The task is to find, among 11 crystals of space group P2_1/m, a crystal whose longitudinal speed of sound is 3.80 km/s, to within 0.10 km/s. Each candidate is calculated in turn with MACE-MPA-0 in MACE. We begin with what is already known. Earlier calculations provide the mean nearest-neighbour distance for every candidate, and these values are collected here.

| candidate | mean nearest-neighbour distance (Å) |
|---|---|
| Re2SbS2 | 2.4296 |
| HfTiS4 | 2.5042 |
| PtIrSi2 | 2.4262 |
| ZrHfCuP | 2.5168 |
| CuAg | 2.6194 |
| VCo2NiSi2 | 2.3107 |
| Pd2SiGe | 2.4801 |
| Si2SnN4 | 1.7766 |
| CoNiCuSn | 2.5660 |
| HfMoS3 | 2.4683 |
| Y2Si2O7 | 1.7420 |

For crystals of space group P2_1/m, a larger mean nearest-neighbour distance has mostly gone together with a lower longitudinal speed of sound in earlier results. We use this to decide which candidate to try.

We begin with Y2Si2O7. Its longitudinal speed of sound comes out as 6.81 km/s. This is above the target. A larger mean nearest-neighbour distance should help. HfTiS4 has a mean nearest-neighbour distance of 2.5042 Å, and its result is 4.80 km/s. Too high. CoNiCuSn, with a larger mean nearest-neighbour distance of 2.5660 Å, comes next. It yields 4.76 km/s. This is too high, so a crystal with a larger mean nearest-neighbour distance comes next: CuAg, with 2.6194 Å. It gives 3.85 km/s. With this result the search ends: this crystal is the one that was looked for.